**Finding the strain along [100] under uniaxial stress at which ZnCu7 (P2/m) reaches a wanted volume per atom**

The task is to find the strain along [100] under uniaxial stress that brings the volume per atom of ZnCu7 (P2/m) to 11.466 Å³ within 0.004 Å³. I use PBEsol in the unnamed plane-wave code for each run. Only the following settings can be computed: -3, -2, -1 and 0 %.

The first run, at 0 %, gives 11.552 Å³. -2 % is the next setting I try, because the value is too high and stretching a crystal usually gives it more volume. It yields 11.480 Å³. The direction was right, the step too small, so I try -3 % further on, which gives 11.465 Å³. That is close enough to the target of 11.466 Å³, and I stop. For exactly 11.466 Å³, interpolation between my runs gives about -2.93 %.